For Au3PdSn4 (P2/m), the goal is a density of 10.627 g/cm³, with a tolerance of 0.007 g/cm³. The setting to vary is the strain along [100] under uniaxial stress, and each run is a PBE calculation in VASP. The available runs cover -2, -1, 0, +1 and +2 % and nothing in between.

The first run, at 0 %, gives 10.585 g/cm³.

The value so far is too low. Since stretching a crystal usually lowers its density, the next setting to try is -2 %, which gives 10.663 g/cm³.

Drawing a straight line through the last two points puts the target near -1.1 %. The closest setting we can use is -1 %, and it yields 10.626 g/cm³.

This result falls inside the tolerance, and the search stops here.

The following table collects each run described so far, from first to last.

```json
[
  {"strain (%)": 0, "density (g/cm³)": 10.585},
  {"strain (%)": -2, "density (g/cm³)": 10.663},
  {"strain (%)": -1, "density (g/cm³)": 10.626}
]
```